A worked search: the change in volume per atom of phosphorus-doped crystals that contain arsenic

In this example we had 11 phosphorus-doped crystals that contain arsenic and wanted to find one with a change in volume per atom of -0.61 %, within 0.05 %. We calculated the change in volume per atom with PET-OMat-S in UPET, one candidate at a time. The following table shows the distance to the site's neighbours for each candidate, taken from earlier calculations.

| candidate | crystal structure | defect | mean distance to neighbours (Å) |
|---|---|---|---|
| Al3Ga3SbAs5 | P3m1 | P-doped, cell of 36 atoms | 2.43 |
| Ga6In2Sb3As5 | P3m1 | P-doped, cell of 48 atoms | 2.47 |
| AlInSbAs | R3m | P-doped, cell of 28 atoms | 2.54 |
| CsY2AsC | P4mm | P-doped, cell of 30 atoms | 2.78 |
| RuSbAs | Pmn2_1 | P-doped, −1% biaxial strain in the (010) plane, cell of 24 atoms | 2.46 |
| NbAs | I4_1md | P-doped, cell of 36 atoms | 2.59 |
| CuAgAs2Te2 | Pmn2_1 | P-doped, cell of 24 atoms | 2.40 |
| BAsO4 | I-4 | P-doped, cell of 30 atoms | 1.55 |
| Ga2AsN | P3m1 | P-doped, cell of 32 atoms | 2.31 |
| ZrCuSiAs | P4/nmm | P-doped, cell of 32 atoms | 2.58 |
| Ga7Sb6As | R3m | P-doped, cell of 42 atoms | 2.45 |

Among phosphorus-doped crystals that contain arsenic, a larger distance to the site's neighbours had mostly gone together with a larger change in volume per atom in earlier results. This pattern helped us decide which candidate to try. We began with P-doped CuAgAs2Te2 and obtained a change in volume per atom of -3.01 %. Since the value was too low, the next candidate needed a larger distance to the site's neighbours. We took P-doped CsY2AsC (2.78 Å), which gave 3.81 %. A straight line through the last two results put the target at a distance to the site's neighbours of about 2.53 Å. Of the candidates left, P-doped AlInSbAs came nearest (2.54 Å), and it gave -0.86 %. Using a linear estimate from the last two results, we expected the target at a distance to the site's neighbours of about 2.55 Å. Among the remaining candidates, P-doped ZrCuSiAs was nearest, at 2.58 Å. It gave -0.82 %. This was too low, so next we chose a crystal with a larger distance to the site's neighbours: P-doped NbAs, whose distance to the site's neighbours is 2.59 Å. It gave -0.54 %. After five runs, the search ended without finding the crystal. The results, together with the rule we followed, put its distance to the site's neighbours between 2.58 Å and 2.59 Å. None of the remaining candidates lay in that window. The nearest value we obtained was -0.54 %, for P-doped NbAs.